For V (bcc), we want a lattice parameter a of 2.9988 Å (within 0.0070 Å) and ask which share of V replaced by Cr gives it. Calculations with SevenNet-l3i5 in SevenNet were used to find out. The calculations could be done at 0, 25, 50, 75 and 100 % only.

The run at 100 % comes out at 2.8528 Å. The value from the first run, at the extreme setting, was too low. With only one direction left to go, we moved on to 75 %. This run gave 2.8818 Å. The direction was right but the step too short. At 50 %, further along, the result is 2.9188 Å. Since the last step helped but did not reach the target, we continued to 0 %, which gives 2.9969 Å. That lies within the tolerance of the target, so no more runs are needed.